**Target elastic constant C11 among crystals of space group P-4m2 that contain arsenic**

Among 16 crystals of space group P-4m2 that contain arsenic, one with an elastic constant C11 of 107.8 GPa, within 2.0 GPa, is sought. Candidates are calculated one at a time with PET-OMat-S in UPET 0.3.1. For each candidate, the formation energy from earlier calculations is as follows.

| candidate | formation energy (eV/atom) |
|---|---|
| Al3Sb2As | -0.233 |
| Li2MnCoAs2 | -0.504 |
| Na2MnCoAs2 | -0.353 |
| Al3CuAs2Se2 | -0.546 |
| Li2FeCoAs2 | -0.481 |
| Al2SbAs | -0.284 |
| Mg4ZnCdAs4 | -0.380 |
| ZrHfAlAsTe2 | -0.766 |
| TiAl2GaAs4 | -0.348 |
| In2SbAs | -0.158 |
| In3AgAs2Te2 | -0.259 |
| Na2FeCoAs2 | -0.320 |
| Mn2CuAuAs2 | 0.024 |
| Al3CuAs2S2 | -0.616 |
| In4SbAsP2 | -0.172 |
| TiAl2GaSb2As2 | -0.199 |

Earlier results for crystals of space group P-4m2 that contain arsenic show that a higher formation energy mostly goes with a lower elastic constant C11. This guides the choice among the candidates.

The first candidate is TiAl2GaAs4, with an elastic constant C11 of 103.1 GPa. The result is too low, so Na2MnCoAs2 follows, with a lower formation energy of -0.353 eV/atom. It yields 88.1 GPa. With Na2MnCoAs2, the result moves away from the target despite its formation energy. The search proceeds. Since the value is too low, the search moves to a lower formation energy: Al3CuAs2Se2 (-0.546 eV/atom), giving 120.1 GPa. A straight line through the last two results puts the target at a formation energy of about -0.472 eV/atom. Of those left, Li2FeCoAs2 comes nearest (-0.481 eV/atom) and gives 134.2 GPa. The result for Li2FeCoAs2 moved away from the target, against the rule of thumb, so formation energy is not all that counts. The search goes on. To bring the value down, Mg4ZnCdAs4 with a higher formation energy (-0.380 eV/atom) is calculated next: 106.9 GPa. This crystal meets the target 107.8 GPa within the tolerance and ends the search after five runs.